We searched 8 crystals that contain ruthenium for a net spin moment per atom of 0.946 μB within 0.030 μB, calculating one candidate at a time with PBEsol in Quantum ESPRESSO 7.5.

Earlier calculations give the density of states near the Fermi level of each candidate:

```
candidate          structure  DOS within 0.2 eV of the Fermi level (states/eV per atom)
Ta2VRu3Si3              Amm2                                                       0.75
MnFeNi5Ru               Pmm2                                                       1.07
RuPbO3      cubic perovskite                                                       0.62
Co8NiRu                 P3m1                                                       0.95
CrRu2WN4                P3m1                                                       0.69
AlCoNiRu               F-43m                                                       1.01
KLaHfRuO6              F-43m                                                       0.26
La2InRuO6               I4/m                                                       0.54
```

Earlier results show that, for crystals that contain ruthenium, the net spin moment per atom is mostly larger when the density of states near the Fermi level is higher. This guides which candidate comes next.

First up is CrRu2WN4: 0.221 μB.

Since the value is too low, we pick MnFeNi5Ru with its higher density of states near the Fermi level (1.07 states/eV per atom) and obtain 0.934 μB.

That is within tolerance. This crystal is the one looked for, and the search ends.